Finding the pressure that sets the change in volume per atom of NbWSe2S2 (P-6m2)

The target is a change in volume per atom of -3.363 % for NbWSe2S2 (P-6m2), with a tolerance of 0.100 %. The pressure is varied, and each setting is calculated with PBE+D3(BJ) in VASP. Only the values 0.5, 1, 1.5 and 2 GPa can be sampled in the calculations.

The search begins at 1.5 GPa, which gives -2.645 %.

The value is too high. A second run, at 2 GPa, is needed to see which way to go. It gives -3.390 %. This value is close enough to the target. The search is complete after two runs.